Using rev-vdW-DF2 in Quantum ESPRESSO, I went through 14 crystals with the wurtzite structure one at a time to find one with a lattice parameter a of 5.0401 Å, allowing 0.0800 Å. For every candidate the mean atomic mass was already available, as listed below.

| candidate | mean atomic mass (u) |
|---|---|
| HgF | 110 |
| BeS | 21 |
| SnO | 67 |
| SnSe | 99 |
| BS | 21 |
| PbO | 112 |
| AsS | 53 |
| GeTe | 100 |
| BeSe | 44 |
| YCl | 62 |
| HgI | 164 |
| BN | 12 |
| GeSe | 76 |
| BP | 21 |

For crystals with the wurtzite structure, a higher mean atomic mass had mostly gone with a larger lattice parameter a in earlier results. I chose candidates with that in mind. My first pick was GeSe, with a result of 4.7471 Å. Since the value was too low, I went for SnSe, with a higher mean atomic mass of 99 u. It came out at 5.0534 Å. That matched the target of 5.0401 Å within the tolerance, which made this crystal the answer.